The search concerned 11 crystals that contain carbon. An elastic constant C12 of 74.53 GPa, with a tolerance of 3.00 GPa, was to be found, and the candidates were calculated one at a time at the LDA level with CP2K.

The volume per atom of each candidate is known from earlier calculations and is listed below.

```
candidate    structure  volume per atom (Å³)
GeSn2C           P-4m2                 20.65
Si2GeC           P-4m2                 14.53
Si3C              P3m1                 14.15
Si7C             P-43m                 16.75
GeC        zinc blende                 11.43
SiCO4            F-43m                 13.13
Si6SnC             R3m                 18.10
TiC          rock salt                  9.64
RbC8            P6/mmm                 13.00
GeC               P3m1                 11.43
SiC        zinc blende                 10.07
```

The selection is guided by earlier results for crystals that contain carbon, in which a larger volume per atom mostly went with a lower elastic constant C12.

A first calculation for SiC gave 137.72 GPa.

Since the last result was too high, a candidate with a larger volume per atom was taken. For Si7C (16.75 Å³), 74.87 GPa was obtained.

This crystal meets the tolerance and is recorded as the result of the search, which required two runs.